Screening of crystals that contain iron for a set formation energy

The aim is to find, among 11 crystals that contain iron, one with a formation energy of 0.258 eV/atom, within 0.060 eV/atom. Candidates are calculated one at a time with PBE in VASP.

The table below lists the mean nearest-neighbour distance of each candidate, taken from earlier calculations.

| candidate | structure | mean nearest-neighbour distance (Å) |
|---|---|---|
| Zr2FeSe2S2 | Cm | 2.41 |
| Fe6As2P | P-6 | 2.30 |
| Li3Fe | Cu3Au type | 2.79 |
| FeCo | C2/m | 2.44 |
| Fe2Co2Pt3 | I4mm | 2.57 |
| FeMoB | Fmmm | 2.28 |
| FeSbO3 | R3m | 1.95 |
| In2Fe | Fmmm | 2.75 |
| MnFe2Pt3 | P2/m | 2.64 |
| FeNi2Pt | C2/m | 2.56 |
| FeNiP | Pm | 2.23 |

In earlier results for crystals that contain iron, crystals with a larger mean nearest-neighbour distance mostly show a higher formation energy, and the candidates are chosen accordingly. FeNiP is the first candidate. Its formation energy is -0.507 eV/atom. Since the result is too low, Fe2Co2Pt3 is chosen for its larger mean nearest-neighbour distance (2.57 Å). It gives -0.110 eV/atom. In2Fe follows, as its mean nearest-neighbour distance of 2.75 Å is larger and the last result was too low. The result is 0.106 eV/atom. Too low. Next comes Li3Fe, whose mean nearest-neighbour distance is larger at 2.79 Å, and it gives 0.412 eV/atom. Across four runs, the search did not find the wanted crystal. Going by the results and the guiding rule, its mean nearest-neighbour distance ought to be between 2.75 Å and 2.79 Å. None of the untried candidates is in that range. The closest result came from In2Fe, at 0.106 eV/atom.